Among 10 crystals that contain tin, which one has a band gap of 3.588 eV, to within 0.100 eV? Candidates are calculated one after the other with r2SCAN in VASP. For all candidates, the formation energy has already been calculated. The values are collected below.

| candidate | structure | formation energy (eV/atom) |
|---|---|---|
| Zn2SiSnSb4 | I-4 | −0.057 |
| WSnS4 | P-4m2 | −0.567 |
| BeAg2SnSe4 | I-42m | −0.414 |
| Cs4GeSnCl12 | R-3m | −1.718 |
| Ag2SnBr6 | Fm-3m | −0.478 |
| CdSn4Te3S2 | I4mm | −0.309 |
| Ta3Ge3SnC | Cm | 0.058 |
| ZrHfSn2O8 | Pm | −2.777 |
| GeSn2Pb3 | Cm | 0.143 |
| NbW2Si5Sn | Cm | −0.167 |

Among crystals that contain tin, a higher formation energy has mostly been found together with a smaller band gap in earlier results, and the search is directed accordingly. The first calculation is carried out for Zn2SiSnSb4 and yields a band gap of 0.550 eV. This is too low, so a crystal with a lower formation energy is chosen next: Cs4GeSnCl12, with a formation energy of −1.718 eV/atom. It gives 2.848 eV. Being below the target, this result points to a crystal with a lower formation energy. ZrHfSn2O8, whose formation energy is −2.777 eV/atom, gives 3.580 eV. This is the crystal that was sought, and the search concludes here.